The pressure at which AlAs (zinc blende) reaches a target change in volume per atom

This section looks at the change in volume per atom of AlAs (zinc blende). We look for the pressure where it equals -6.91 %, within 0.20 %. All runs use PBEsol in VASP. The runs are limited to 1.5, 3, 4.5 and 6 GPa.

At 1.5 GPa, the first run gives -1.97 %.

The search started at one end of the range, and the result was too high. That leaves only the settings on one side. I chose 3 GPa for the next run. The result was -3.75 %.

Fitting a straight line to the last two runs, we expect the target at about 5.7 GPa. We run at 6 GPa, as close as we can get. The result is -6.88 %.

So the target of -6.91 % is met within the tolerance. It took three runs.